### Finding the strain along [11-20] under uniaxial stress that gives Ga3InTeSe3 (P3m1) a set volume per atom

We sought the strain along [11-20] under uniaxial stress at which the volume per atom of Ga3InTeSe3 (P3m1) reached 27.26 Å³ to within 0.02 Å³, using PBE+D3(BJ) calculations in the unnamed plane-wave code. Only the settings 0, +1, +2 and +3 % were accessible to the calculations.

The first run, at +1 %, gave 27.13 Å³.

The value was too low. Since stretching a crystal usually gives it more volume, the next run used +2 %, which gave 27.27 Å³. This met the target of 27.26 Å³ within the tolerance after two runs in total.